We look for the share of Si replaced by Hf at which TiSi3O8 (Immm) has an effective hole mass of 1.41 mₑ, within 0.03 mₑ, using r2SCAN+rVV10 calculations in VASP. The geometries come from an earlier relaxation with PBEsol. Calculations are available only at the following settings: 0, 33.3, 66.7 and 100 %.

At 66.7 %, the result is 1.76 mₑ. The result exceeds the target. A second run at 100 %, needed to find the direction, yields 1.96 mₑ. The last two runs, joined by a straight line, point to about 8 %. The run at 0 %, the nearest setting, gives 1.41 mₑ. With this value inside the tolerance, no further runs are needed.

For reference, the runs are repeated below in the sequence in which they were performed.

```
share replaced (%),hole mass (mₑ)
66.7,1.76
100,1.96
0,1.41
```